Search of crystals that contain gallium for a wanted minimum direct gap

Calculations with PBEsol+D3(BJ) in Quantum ESPRESSO were used to find, among 8 crystals that contain gallium, one whose minimum direct gap is 2.0 eV, within 0.1 eV. One candidate was calculated at a time. The table below gives the volume per atom for each candidate, as obtained in earlier calculations.

| candidate | volume per atom (Å³) |
|---|---|
| GaN (rock salt) | 9.2 |
| GaN (zinc blende) | 11.2 |
| GaAlN2 (P-4m2) | 10.8 |
| GaAlP2 (P-4m2) | 19.8 |
| GaP (zinc blende) | 19.6 |
| GaAlAs2 (P-4m2) | 22.2 |
| GaAlSb2 (P-4m2) | 27.9 |
| GaAlP2 (P3m1) | 19.8 |

For crystals that contain gallium, a larger volume per atom has been found in earlier results to go mostly with a smaller minimum direct gap. The choice was guided by this.

A value of 1.7 eV was obtained for GaAlP2 (P3m1), the first candidate. Too low, so the search moved to a smaller volume per atom, choosing GaP at 19.6 Å³. It gave 2.0 eV. The target of 2.0 eV is met within the tolerance, so this crystal is the one that was sought.